This search runs through 8 crystals that contain scandium one by one. It stops at a formation energy of -1.19 eV/atom, within 0.08 eV/atom. All calculations use PBEsol in SIESTA 5.4.2.

Known values of the volume per atom, from earlier calculations, are as follows:

```
candidate   structure  volume per atom (Å³)
ScAlCdCu        F-43m                  16.8
Sc3C2Cl         P-3m1                  14.6
YScIn2N4        I-4m2                  12.9
MgScNO         P4/mmm                  10.5
Sc2C         I4_1/amd                  16.8
ScTaO4           C2/c                  10.9
Sc2GaInN4        P3m1                  13.9
ScAl3      Cu3Au type                  16.9
```

The choice is guided by earlier results for crystals that contain scandium. There, a larger volume per atom usually means a higher formation energy.

1. Candidate one is ScTaO4. Result: -3.35 eV/atom.
2. This undershoots. The search turns to ScAlCdCu, whose volume per atom is larger at 16.8 Å³. The result is -0.22 eV/atom.
3. Linear estimate for the volume per atom: about 15.0 Å³. Nearest remaining candidate: Sc3C2Cl, at 14.6 Å³. Result: -1.14 eV/atom.

This is the crystal sought. The search ends after three runs.